In this example we search 8 crystals that contain caesium for one with a band gap of 3.558 eV, within 0.070 eV. Each candidate's band gap is calculated in turn with PBEsol+D3 in PySCF 2.15.1. Before these calculations, the crystal structures were relaxed with a different method, PBEsol.

The following table gives the mean atomic mass of each candidate. These values are already known.

| candidate | mean atomic mass (u) |
|---|---|
| CsRbCl2 (P4/mmm) | 72.32 |
| CsK3I4 (Pm-3m) | 94.73 |
| CsCdBr3 (P6_3/mmc) | 97.01 |
| CsKI2 (P4/mmm) | 106.45 |
| CsRb3Cl4 (Pm-3m) | 66.39 |
| CsCl (rock salt) | 84.18 |
| Cs3KI4 (Pm-3m) | 118.18 |
| CsHgBr3 (P6_3/mmc) | 114.64 |

Earlier results for crystals that contain caesium show that those with a higher mean atomic mass mostly have a smaller band gap. We use this to guide our choice.

First, CsRbCl2: the calculation gives 4.626 eV.

The result is above the target, so the next candidate should have a higher mean atomic mass. We choose CsK3I4, with 94.73 u, and get 3.581 eV.

This lies within the tolerance, so we have found our crystal after two runs.